Screening crystals that contain strontium for a given longitudinal speed of sound

This section asks which of 12 crystals that contain strontium reaches a longitudinal speed of sound of 7.5 km/s, to within 0.2 km/s. Candidates are calculated one by one with PBE in the unnamed code.

Each candidate's mean atomic mass is already available. The values are given below.

| candidate | structure | mean atomic mass (u) |
|---|---|---|
| Sr2MgNb2PbO9 | P-3m1 | 49.1 |
| Sr6GaN5 | P6_3/mcm | 55.5 |
| SrHfAl2O6 | P4/mmm | 41.6 |
| Sr6AlGaN6 | P-6 | 50.5 |
| BaSr2Ti3O9 | P-3m1 | 40.0 |
| SrAg4PbO4 | C2 | 79.0 |
| Sr2Ca | C2/c | 71.8 |
| BaSrCa2N2Cl2 | R3m | 50.5 |
| SrCa5 | C2/m | 48.0 |
| SrSn2PbO6 | Pmm2 | 62.8 |
| SrSi2 | P4_332 | 47.9 |
| Sr3AlN3 | P6_3/m | 47.4 |

The choice of candidates rests on earlier results for crystals that contain strontium. In these, the longitudinal speed of sound is mostly lower where the mean atomic mass is higher. The search starts with Sr6AlGaN6, which gives 5.0 km/s. Since the result is too low, BaSr2Ti3O9 is chosen next for its lower mean atomic mass of 40.0 u. It yields 7.6 km/s. The result meets the target of 7.5 km/s within the tolerance. This crystal is the one sought, and the search ends after two runs.